Among 14 crystals of space group P3m1, I looked for an effective hole mass of 0.36 mₑ to within 0.01 mₑ, calculating one candidate at a time with LDA in FLEUR. Before these calculations, I had relaxed the crystal structures with PBE.

For each candidate, the band gap is known from earlier calculations. Here are the values.

```
candidate    band gap (eV)
MgCd2TeSe2           0.430
Pb3SeS2              0.830
Li3LaSbP             0.326
Li3LaAsP             0.501
Mg3Te2Se             1.615
InBN2                0.823
TiSiC2               1.021
LiYSeO               1.292
CdPbTeSe             0.659
MgZnSe2              1.312
Mg2PI                1.859
Zn3HgS4              0.574
Mg2Cd2TeSe3          0.667
Al3SbAs2             0.423
```

Earlier results offer a useful hint for crystals of space group P3m1. Those with a larger band gap mostly also have a larger effective hole mass, so I chose with that in mind.

1. First up is TiSiC2, with an effective hole mass of 0.38 mₑ.
2. The result is above the target, so I picked Pb3SeS2, whose band gap is smaller at 0.830 eV. It gives 0.60 mₑ.
3. With Pb3SeS2, the value went the wrong way despite the rule of thumb. Clearly the band gap is not the whole story, and the search continues. Since the value is too high, I chose Li3LaSbP, with a band gap of 0.326 eV, which is smaller. The result is 0.31 mₑ.
4. The linear estimate from the last two results is a band gap of about 0.413 eV. Al3SbAs2, with 0.423 eV, is nearest among those left and gives 0.19 mₑ.
5. The rule of thumb failed for Al3SbAs2, whose result moved away from the target. So the band gap is only part of the picture, and I continued. Falling short of the target, I turned to a crystal with a larger band gap, InBN2 at 0.823 eV. It gives 0.38 mₑ.
6. A linear estimate points to a band gap of roughly 0.781 eV. Among the remaining crystals, Mg2Cd2TeSe3 is closest at 0.667 eV, and its result is 0.36 mₑ.

This is the crystal I was looking for, and the search ends after six runs.